Task: pick out, from 12 crystals that contain tin, one with a formation energy of −0.4314 eV/atom (within 0.0800 eV/atom). The formation energy comes from r2SCAN runs in VASP 6.6.1, one crystal per run. From earlier calculations we have the mean nearest-neighbour distance of all candidates. The table lists them.

| candidate | structure | mean nearest-neighbour distance (Å) |
|---|---|---|
| TiSnSe4 | Cmmm | 2.574 |
| ZnCuAgSnTe4 | Aem2 | 2.621 |
| Cd2Sn2TeSe3 | P4/mmm | 2.963 |
| Au12Sn3Sb | Pmm2 | 2.863 |
| ZnSnS2 | P-4m2 | 2.470 |
| Sn2Te3Se | Pm | 2.842 |
| BaSnPbO4 | Cmc2_1 | 2.175 |
| Ge2SnO6 | C2 | 1.768 |
| Li2MgSnS4 | Pc | 2.412 |
| In4Ag5Sn | Cm | 2.903 |
| BaSrHfSnO6 | P2/m | 2.213 |
| Si5Sn3 | Amm2 | 2.474 |

Earlier work on crystals that contain tin helps here. In those crystals, the formation energy mostly rises as the mean nearest-neighbour distance rises. So we pick candidates accordingly.

First up is ZnCuAgSnTe4, with a result of −0.2459 eV/atom. A smaller mean nearest-neighbour distance should bring the value down. So we try Si5Sn3, at 2.474 Å. The result is 0.1645 eV/atom. This goes the wrong way. Si5Sn3 breaks the rule of thumb, which shows that the mean nearest-neighbour distance alone does not decide. The search continues. A smaller mean nearest-neighbour distance should bring the value down. So we try BaSrHfSnO6, at 2.213 Å. The result is −3.1268 eV/atom. The last two results, joined by a straight line, point to a mean nearest-neighbour distance of roughly 2.427 Å. Next: Li2MgSnS4 (2.412 Å), result −1.2407 eV/atom. Drawing a straight line through the last two results suggests a mean nearest-neighbour distance of about 2.497 Å. Next is ZnSnS2, which comes nearest with 2.470 Å. It returns −0.4499 eV/atom. This is the crystal we were looking for.